**CaMg2Sb2 (P-3m1): pressure needed for a given basal-plane lattice thermal conductivity at 300 K**

The pressure is sought at which the basal-plane lattice thermal conductivity at 300 K of CaMg2Sb2 (P-3m1) comes to 5.20 W/(m K), to within 0.10 W/(m K). Runs use PET-OMAD-S with UPET. The answer is limited to the computed settings, which are 0, 1, 2 and 3 GPa.

First run: 0 GPa, giving 4.43 W/(m K). Because the first run, at the end of the range, gave too low a value, all remaining candidates lie on one side. The next is 1 GPa, with a result of 5.14 W/(m K). This value is close enough to 5.20 W/(m K), so no further runs are needed. Total: two runs.